Finding a crystal with a chosen electron affinity among films with (10-10) faces that contain oxygen

Among 13 films with (10-10) faces that contain oxygen, we want the one that reaches an electron affinity of 4.59 eV, within 0.10 eV. We compute the electron affinity with PBEsol in the unnamed plane-wave code, one crystal after another.

From earlier calculations we already have the mean nearest-neighbour distance of each candidate, and we put them in a table.

```
candidate,crystal structure,film,mean nearest-neighbour distance (Å)
Mg3Zn2CdO6(10-10),P31m,10.0 Å,1.944
LaYO3(10-10),R32,5.2 Å,2.186
ZnO(10-10),wurtzite,5.6 Å,1.871
MgZn2Cd3O6(10-10),P31m,10.1 Å,1.981
AlInCu2O4(10-10),P-3m1,10.6 Å,1.878
MgZnO2(10-10),R-3m,5.2 Å,1.912
MgO(10-10),P6_3/mmc,15.1 Å,2.000
SrNiO3(10-10),P6_3mc,18.5 Å,2.000
K2Ge2Pb2O7(10-10),P-3,15.0 Å,1.966
AlInO3(10-10),P6_3/mmc,8.5 Å,1.905
Mg2Zn3CdO6(10-10),P31m,5.0 Å,1.920
Si5Se2O8(10-10),–,"7 Å, Se at the surface",1.741
Mg3ZnO4(10-10),–,"12 Å, Zn at the surface",1.992
```

Here the mean nearest-neighbour distance helps us. For films with (10-10) faces that contain oxygen, earlier results show that a larger mean nearest-neighbour distance mostly means a smaller electron affinity, so we pick candidates accordingly.

We start with Mg2Zn3CdO6(10-10), and its electron affinity comes out at 3.95 eV. Too low. We move to a smaller mean nearest-neighbour distance and take ZnO(10-10), whose mean nearest-neighbour distance is 1.871 Å. It gives 4.56 eV. So this is the crystal we are looking for, and we stop after two runs.